The task is to find, among 10 crystals of space group I-4m2 that contain selenium, a crystal whose band gap is 3.12 eV, with a tolerance of 0.10 eV. Each candidate is calculated in turn using mBJ in VASP 6.6.1. All structures had first been relaxed with r2SCAN, and the calculations were then done on them.

The table below gives the mean atomic mass of each candidate, which is known in advance.

```
candidate    mean atomic mass (u)
GeSb2Se4                       90
Zn5SeS4                        53
MgZn2SeS2                      50
Zn2CdSeS2                      64
Zn5TeSe4                       77
GeSb2Te2Se2                   104
Zn2BeSeS2                      47
Cd5TeSe4                      101
ZnCd4Se5                       91
Mg5TeSe4                       57
```

The choice is guided by earlier results for crystals of space group I-4m2 that contain selenium, in which those with a higher mean atomic mass mostly have a smaller band gap.

1. Starting with Zn5SeS4, we obtain a band gap of 3.40 eV.
2. Since the value exceeds the target, the next candidate should have a higher mean atomic mass. This is Mg5TeSe4, at 57 u, which yields 3.09 eV.

This crystal meets the requirement, and the search is complete.